## Finding the thickness of a film with (11-20) faces that gives CaBe2As2 (P-3m1) its target ionisation energy

We want the thickness of a film with (11-20) faces at which the ionisation energy of CaBe2As2 (P-3m1) comes to 4.13 eV, give or take 0.01 eV. Calculations with LDA in VASP 6.6.1 should tell us. The settings available for runs are 5.7, 7.6, 9.5 and 11.4 Å, and only those.

We start at 9.5 Å and get 4.18 eV.
Since the result is too high and a single run gives no direction, we add a run at 7.6 Å, which gives 4.30 eV.
Since the result moved the wrong way, we go to the other side, at 11.4 Å, and get 4.13 eV.
The search ends here, since this is within the tolerance. Total: three runs.